Question: which of 11 crystals of four elements has an elastic constant C33 of 140 GPa, within 8 GPa? We calculate the elastic constant C33 one candidate at a time, using PET-OMat-S in UPET 0.3.1. For each candidate, the volume per atom is known from earlier calculations. The table lists these values.

| candidate | volume per atom (Å³) |
|---|---|
| TiFe2BiO6 (R3) | 12.154 |
| ZrHfAl2Pd2 (P-62m) | 17.752 |
| Rb2AlTlCl6 (P4/mmm) | 32.749 |
| AlGa5SbAs5 (P3m1) | 24.768 |
| Li2Cu2WS4 (I-42m) | 18.430 |
| LiFe3Co3Ge4 (R3m) | 12.592 |
| ZnCd7Te4S4 (R3m) | 30.233 |
| BaPd2AsP (P4mm) | 21.956 |
| Al2Ni2PtRu (P4mm) | 12.928 |
| Mn4CoNi2Pt (P4mm) | 12.864 |
| ZrTiNb2N4 (R3m) | 10.966 |

We pick candidates using earlier results for crystals of four elements. In that group, a larger volume per atom mostly means a lower elastic constant C33. The search begins with ZrTiNb2N4, which gives 373 GPa. This is too high. So we pick a crystal with a larger volume per atom: ZnCd7Te4S4, at 30.233 Å³. It gives 77 GPa. From a linear estimate, the target sits at a volume per atom of about 26.132 Å³. AlGa5SbAs5 (24.768 Å³) is the closest candidate left. We get 122 GPa. Drawing a straight line through the last two results gives a volume per atom of about 22.582 Å³. We pick BaPd2AsP, whose volume per atom of 21.956 Å³ is closest. It gives 70 GPa. With BaPd2AsP, the value moved away from the target. This shows that the volume per atom is only a rough guide. Since the value is too low, we look for a smaller volume per atom. ZrHfAl2Pd2 has 17.752 Å³. It gives 138 GPa. This crystal matches the target within the tolerance. The search is done.